**Searching among crystals that contain nickel for a crystal with a prescribed density of states near the Fermi level**

The aim of this numerical experiment is to find, among 10 crystals that contain nickel, one whose density of states near the Fermi level is 0.41 states/eV per atom within 0.04 states/eV per atom. The density of states near the Fermi level is calculated with vdW-DF2 in SIESTA, one candidate at a time. As a preliminary step, the crystal structures had been relaxed with PBEsol, and these structures were then used unchanged.

The candidates are listed below together with their mean atomic mass, which is known beforehand.

| candidate | structure | mean atomic mass (u) |
|---|---|---|
| Co2Ni | CdI2 type | 58.9 |
| MnFe2NiPt2 | P4/mmm | 102.6 |
| NiSi2 | fluorite | 38.3 |
| NiPd | R-3m | 82.6 |
| NiPtSi2 | P4mm | 77.5 |
| CoNiSi2 | P2_1 | 43.4 |
| NiSi | Pnma | 43.4 |
| MnFe2Ni5Pt2 | P4mm | 85.0 |
| MnFe3NiPt | Pm | 79.4 |
| Fe3NiCuPt | Pm | 80.8 |

Since earlier results for crystals that contain nickel show a higher density of states near the Fermi level mostly accompanying a higher mean atomic mass, this relation serves as a guide in the search. The calculation for MnFe2Ni5Pt2, the first candidate, yields 1.18 states/eV per atom. Because the last result is too high, we move to CoNiSi2, whose mean atomic mass of 43.4 u is lower. The calculation yields 0.40 states/eV per atom. After two runs, CoNiSi2 is found to meet the target of 0.41 states/eV per atom, with a value of 0.40 states/eV per atom.